Using Quantum ESPRESSO with B3LYP, a series of runs for MoS2 (P6_3/mmc) was made to locate the strain along [1-100] under uniaxial stress that gives a minimum direct gap of 2.65 eV to within 0.01 eV. All crystal structures were relaxed beforehand with PBE+D3(BJ). At 0, +1, +2 and +3 %, and at no other setting, runs could be performed.

At 0 %, the initial value is 2.70 eV.
The first run was made at one end of the available range, and its result was too high. Only settings on one side of it therefore remain, and the next run uses +2 %, which gives 2.59 eV.
Next, +1 % is chosen as the available setting nearest to +0.9 %, where a straight line through the last two results meets the target. It gives 2.65 eV.
That is close enough to 2.65 eV, and the search concludes after three runs.